The share of In replaced by Ga at which the lattice parameter a of InAs (zinc blende) reaches 6.10 Å, within 0.02 Å, is sought by calculations with optB88-vdW in CP2K 2026.2. No settings other than 0, 25, 50 and 100 % were considered in the runs.

The first calculation, at 0 %, results in 6.21 Å. The first run was made at the extreme setting and gave a value that is too high, so only settings on one side remain. The next run, at 50 %, gives 6.00 Å. The target is estimated at about 26 % by a straight line through the last two points. A run at 25 %, the nearest available setting, gives 6.11 Å. The target of 6.10 Å is met within the tolerance, and the search is stopped.

For reference, the runs are collected below in chronological order.

```
share replaced (%)  a (Å)
0                    6.21
50                   6.00
25                   6.11
```